Search among crystals of 5 elements for a target formation energy

Aim of this series: pick out, from 17 crystals of 5 elements, a crystal with a formation energy of -0.86 eV/atom within 0.08 eV/atom, calculating one candidate at a time with PBE+D3(BJ) in SIESTA. Values of mean nearest-neighbour distance from earlier calculations, one per candidate:

```
candidate              mean nearest-neighbour distance (Å)
In4AgAu3I4N4 (C2)                                    2.322
Zn2Cd2GeSnO8 (Pmm2)                                  2.015
KBa2Na3Sn2O8 (P1)                                    2.257
Al2GaInSb2As2 (Pmm2)                                 2.566
ZnCdSiGeO6 (R3)                                      1.883
AlGaIn2Sb2As2 (Pmm2)                                 2.601
In4Ag3AuI4N4 (C2)                                    2.331
Al3Ga2InSe4S2 (Cm)                                   2.432
AlGa2In3Se4S2 (Cm)                                   2.515
K3Ba2NaSn2O8 (P1)                                    2.303
KBaNaSnO4 (P-1)                                      2.283
Mg2Zn3SnSe3S3 (P31m)                                 2.448
MgZnCdHgTe4 (I-4)                                    2.724
Al2Ga2In4SbAs7 (Amm2)                                2.541
Mg4Cd2Te3Se2S (Cm)                                   2.620
Mg2Zn2Cd2S5O (Cm)                                    2.303
MgZn3Sn2Se3S3 (P31m)                                 2.475
```

The next candidate was chosen using earlier results for crystals of 5 elements, in which a larger mean nearest-neighbour distance mostly came with a higher formation energy. The first crystal calculated was ZnCdSiGeO6, with a result of -1.81 eV/atom. Below target, so the search went to KBa2Na3Sn2O8, whose mean nearest-neighbour distance of 2.257 Å is larger. Result: -1.93 eV/atom. The run on KBa2Na3Sn2O8 did not follow the rule of thumb and took the result away from the target. Other factors besides the mean nearest-neighbour distance were at work. The search went on. Result too low. Moved to a larger mean nearest-neighbour distance with Al2GaInSb2As2 (2.566 Å): -0.18 eV/atom. Fitting a straight line to the last two results pointed to a mean nearest-neighbour distance of about 2.446 Å. Next was Mg2Zn3SnSe3S3, with 2.448 Å, the nearest available. Result: -0.82 eV/atom. That matched the target of -0.86 eV/atom within the tolerance, and the search among crystals stopped here.